Which of 12 crystals of two elements has a bulk modulus of 191.3 GPa, within 8.0 GPa? The bulk modulus is calculated with r2SCAN in GPAW 26.7.0, one candidate at a time. Values of the mean nearest-neighbour distance from earlier calculations are collected below for all candidates.

```
candidate	structure	mean nearest-neighbour distance (Å)
NiH	rock salt	1.843
TaCu	P4/mmm	2.750
LuGa3	Cu3Au type	2.943
TiNi3	Cu3Au type	2.528
NbC	rock salt	2.239
TiGe	P6_3/mmc	2.517
SnP	rock salt	2.776
LiBr	zinc blende	2.543
LuPd3	Cu3Au type	2.869
CdO	zinc blende	2.197
CsBr	P6_3/mmc	3.592
LiZn	CsCl type	2.646
```

Earlier results for crystals of two elements show that those with a larger mean nearest-neighbour distance mostly have a lower bulk modulus, and this guides the choice. For the first candidate, CsBr, the result is 8.9 GPa. Too low. Next comes TaCu, whose mean nearest-neighbour distance is smaller at 2.750 Å, and it gives 189.1 GPa. The search is complete, since this crystal's result is within the tolerance.